**Worked problem: a target ionisation energy among sheets that contain bismuth**

From 8 sheets that contain bismuth, find one with an ionisation energy of 5.139 eV, to within 0.070 eV. Candidates are calculated singly with HSE06+D3(BJ) in VASP. The crystal structures were relaxed beforehand with another method, PBE+D3(BJ).

From earlier calculations, the candidates have the band gaps shown in the table.

```
candidate	form	band gap (eV)
Bi2S3	parallel, S over S	1.56
BiSbS3	2 layers	1.07
BiSbBr6	2 layers	3.15
Bi2Se2S	turned 180°, Se over Bi	1.01
BiSb3Te6	2 layers	0.66
Bi2Te3	single layer	1.51
Bi3SbTe6	2 layers	0.79
BiI3	4 layers	3.05
```

To choose the next candidate, use the trend seen earlier for sheets that contain bismuth: those with a larger band gap mostly have a higher ionisation energy.

For Bi2S3, the first candidate, the calculation gives 6.680 eV.

Above the target: a smaller band gap is needed, and BiSb3Te6, at 0.66 eV, gives 4.906 eV.

The straight line through the last two points meets the target at a band gap near 0.78 eV. The candidate closest to this is Bi3SbTe6 (0.79 eV): 5.122 eV.

Match found. The search is complete after three runs.